The minimum direct gap of NaInS2 (R-3m) depends on the biaxial strain in the (0001) plane. We seek the setting that gives 2.026 eV, within 0.003 eV, using calculations with PBE in FLEUR. The admissible settings for a run are -1.2, 0, +1.2 and +2.4 %. No other values can be treated.

The first run, at 0 %, gives 2.019 eV. The value falls short of the target, but one run does not tell us which way to proceed. We therefore try +2.4 %, which gives 1.813 eV. Since the last step went the wrong way, we reverse direction and try -1.2 %. This gives 2.027 eV. This agrees with the target within the tolerance, and the search concludes.